At which strain along [11-20] under uniaxial stress does the density of MgZnO2 (R-3m) reach 5.349 g/cm³, within 0.006 g/cm³? r2SCAN calculations in the unnamed code are used to find out. Calculations are available only at -1.5, 0, +1.5 and +3 %.

A first calculation at +1.5 % returns 5.273 g/cm³. The current value is too low. It is known that stretching a crystal usually lowers its density. Accordingly, 0 % comes next and yields 5.313 g/cm³.

The last two runs, joined by a straight line, point to about -1.4 %. At -1.5 %, the nearest setting available, the result is 5.352 g/cm³. With the result this close to 5.349 g/cm³, within the tolerance, no further runs are needed. The search took three runs.